**A screen of crystals of space group I-4m2 that contain oxygen for a given maximum zone-centre phonon frequency without LO shift**

We look for a maximum zone-centre phonon frequency without LO shift of 507.66 cm⁻¹, within 20.00 cm⁻¹, among 14 crystals of space group I-4m2 that contain oxygen. Each candidate is calculated separately. The method is SevenNet-l3i5, the program SevenNet. We already have the bulk modulus for all candidates from earlier calculations. They are listed below.

| candidate | bulk modulus (GPa) |
|---|---|
| LaNbSi2O8 | 165.1 |
| LaTaSi2O8 | 171.6 |
| NbAlO4 | 170.3 |
| LaTi2TaO8 | 154.8 |
| HfGeO4 | 166.9 |
| Li2LuInO4 | 93.7 |
| HfNbO4 | 174.9 |
| VGaSi2O8 | 218.3 |
| HfSi2SnO8 | 201.1 |
| VInSi2O8 | 193.3 |
| LuTaSi2O8 | 220.0 |
| YTaSi2O8 | 206.5 |
| ScTaSi2O8 | 229.9 |
| ZrSi2SnO8 | 194.3 |

Among crystals of space group I-4m2 that contain oxygen, a higher bulk modulus mostly goes with a higher maximum zone-centre phonon frequency without LO shift. Earlier results show this. It guides our choice.

We begin with LaTi2TaO8 and obtain 844.67 cm⁻¹.

The value is above the target. Next comes Li2LuInO4, whose bulk modulus is lower at 93.7 GPa. The result is 501.98 cm⁻¹.

So this is the crystal we were looking for.